Screening crystals of space group I4mm by maximum zone-centre phonon frequency without LO shift

Among 11 crystals of space group I4mm, which one has a maximum zone-centre phonon frequency without LO shift of 550.0 cm⁻¹, to within 20.0 cm⁻¹? Each candidate is calculated in turn with MACE-MPA-0, using MACE 0.3.16. The mean atomic mass needs no calculation, as it is known for all candidates. It is shown in the table below.

```
candidate,mean atomic mass (u)
Zr2HfCN2,66.8
InNiCu,79.0
TiCu2AgMo,75.8
CoNiCu,60.4
ZrHfCrN3,60.6
CoNiIrSi6,53.2
CoPdPt,120.1
Sr3HfTiO7,50.1
Ba3HfTiO7,62.5
Ca3HfTiO7,38.2
Fe2CoNi2,57.6
```

For crystals of space group I4mm, previous calculations suggest that as the mean atomic mass rises, the maximum zone-centre phonon frequency without LO shift tends to fall. We choose the next candidate on that basis.

The first candidate is Ba3HfTiO7, whose maximum zone-centre phonon frequency without LO shift comes out at 650.3 cm⁻¹.

Since the value is too high, we try TiCu2AgMo, whose mean atomic mass is higher at 75.8 u. The result is 207.3 cm⁻¹.

From a straight line through the two most recent results, we need a mean atomic mass of about 65.5 u. Zr2HfCN2, with 66.8 u, is the closest of the remaining candidates and gives 512.0 cm⁻¹.

After three runs, the search stops without a match. Judging by the results so far and the rule that guided the search, the crystal we want should have a mean atomic mass between 62.5 u and 66.8 u, but none of the untried candidates falls in that range. The closest result was that of Zr2HfCN2, at 512.0 cm⁻¹.